# Biaxial strain in the (0001) plane needed for the target maximum atomic spin moment of FeCo (WC type)

Using PBE in VASP, we search for the biaxial strain in the (0001) plane at which the maximum atomic spin moment of FeCo (WC type) equals 2.35 μB within 0.01 μB. Only the settings -1.5, -1, -0.5 and 0 % are available for runs.

Run 1 at −0.5 % gives 2.43 μB.

This is too high, and one run does not show which way to go, so a second run follows at −1.5 %. It gives 2.35 μB. That lies within tolerance of the target of 2.35 μB. The search ends after two runs.